Finding the biaxial strain in the (001) plane that gives AlGa3P4 (P-43m) a chosen density

Our question: at what biaxial strain in the (001) plane does the density of AlGa3P4 (P-43m) reach 3.44 g/cm³, within 0.01 g/cm³? We answer it with PBE calculations in GPAW. Our choice is limited to -2.4, -1.2, 0, +1.2 and +2.4 %. Any other setting is outside what we can compute.

The first run is at -1.2 %. It gives 3.57 g/cm³. We are too high at the moment. Recall that stretching a crystal usually lowers its density. This points us to 0 %, which gives 3.52 g/cm³. Draw a straight line through the last two runs. It reaches the target at about +1.9 %. The nearest available setting is +2.4 %. It gives 3.44 g/cm³. This is close enough to the target of 3.44 g/cm³. We stop here.